**Identification of a crystal with a given band gap among crystals that contain magnesium**

The search concerned 15 crystals that contain magnesium. A band gap of 2.029 eV, with a tolerance of 0.200 eV, was to be found, and the candidates were calculated one at a time at the PBEsol level with VASP 6.6.1. From earlier calculations, the following values of volume per atom are available for the candidates.

```
candidate     structure  volume per atom (Å³)
Mg2Zn2TeSe3         R3m                25.762
MgHfO3              R3c                11.247
MgGeN2              R3m                11.968
Mg4PbAs2P2       P4/mmm                24.272
LiMgBO3            C2/c                 8.998
MgHfO3             C2/m                12.346
MgAlGa3CdO8         R3m                10.770
Mg2SnH2O5          Imm2                13.864
Mg2ZnCd2CuO6         Cm                13.069
Mg2ZrGeO6          Pmm2                12.647
MgCu2SiSe4        I-42m                21.621
MgGaInO4            R3m                11.679
Mg3Zn3Se4S2       P-4m2                23.057
LaMgGa            P-6m2                24.769
Mg2Zn3O5             Cm                11.853
```

Earlier results for crystals that contain magnesium show that those with a larger volume per atom mostly have a smaller band gap. This is used to guide the choice of candidates.

The first candidate was LaMgGa, for which a band gap of 0.000 eV was obtained. The value falls short of the target. Accordingly, Mg2SnH2O5, whose volume per atom is smaller at 13.864 Å³, was calculated next and yielded 2.270 eV. The value exceeds the target. Accordingly, Mg3Zn3Se4S2, whose volume per atom is larger at 23.057 Å³, was calculated next and yielded 1.878 eV. This crystal meets the tolerance and is recorded as the result of the search, which required three runs.